### A search among crystals that contain barium for a given band gap

Among 11 crystals that contain barium, a crystal with a band gap of 2.03 eV, within 0.20 eV, is sought. Each candidate is calculated in turn with B3LYP using the unnamed code. Structural relaxation preceded these calculations and was carried out with r2SCAN.

The mean atomic mass of each candidate is already known and is listed below.

\begin{tabular}{lr}
\hline
candidate & mean atomic mass (u) \\
\hline
BaWSe4 (I4\_1/a) & 106.18 \\
Ba2ZrTiO6 (P4/mmm) & 50.97 \\
BaWO4 (I4\_1/a) & 64.19 \\
Ba3Zr2SnO9 (Cmmm) & 57.14 \\
Ba2HfTiO6 (P4/mmm) & 59.70 \\
BaSr2Zr2SnO9 (Cmmm) & 50.51 \\
BaWS4 (I4\_1/a) & 74.90 \\
BaZnF4 (Cmc2\_1) & 46.45 \\
Ba2TiSnO6 (P4/mmm) & 53.72 \\
BaSnS2 (P2\_1/c) & 80.04 \\
Ba2SrZr2SnO9 (Cmmm) & 53.83 \\
\hline
\end{tabular}

Among crystals that contain barium, those with a higher mean atomic mass have mostly had a smaller band gap in earlier results, and the search uses this as a guide. The search starts with Ba2ZrTiO6, which gives 3.60 eV. This is above the target, so the next candidate has a higher mean atomic mass: BaWO4, with a mean atomic mass of 64.19 u. It gives 6.65 eV. The result for BaWO4 moved away from the target, contrary to the working rule, so the mean atomic mass does not determine the outcome alone. The search continues. With the result too high, the search turns to a higher mean atomic mass. BaWSe4, with 106.18 u, gives 2.04 eV. This lies inside the tolerance, which identifies this crystal as the one sought.